## Crystals that contain magnesium: screening for a given band gap

I looked for a crystal among 9 crystals that contain magnesium with a band gap of 5.375 eV, give or take 0.200 eV. Each candidate was calculated in turn with r2SCAN+D3(BJ) in GPAW 26.7.0. Structure relaxation was done earlier with PBE+D3(BJ), and I kept those structures here.

For each candidate the mean atomic mass is already known and given here.

| candidate | structure | mean atomic mass (u) |
|---|---|---|
| Li2MgO2 | P-3m1 | 14.0 |
| MgIn2Se4 | spinel | 81.4 |
| MgZnCl4 | C2/m | 38.6 |
| Mg2SiSe6S | R3 | 58.3 |
| Mg2SnPbO4 | I4mm | 54.8 |
| Mg2ZnCl6 | C2/m | 36.3 |
| MgH2O2 | P-3m1 | 11.7 |
| Mg3PbO4 | I4mm | 43.0 |
| MgHgI4 | P-4m2 | 122.1 |

In earlier results for crystals that contain magnesium, the band gap is mostly smaller when the mean atomic mass is higher. This trend guides the choice.

The first candidate is MgIn2Se4, and its band gap comes out as 1.508 eV. Since the result is below the target, I picked Li2MgO2, with a lower mean atomic mass of 14.0 u. Its result is 6.074 eV. Linear estimate: mean atomic mass of about 24.3 u. Nearest candidate left: Mg2ZnCl6 (36.3 u), result 5.361 eV. This crystal fits the target within the tolerance, and I stopped the search after three runs.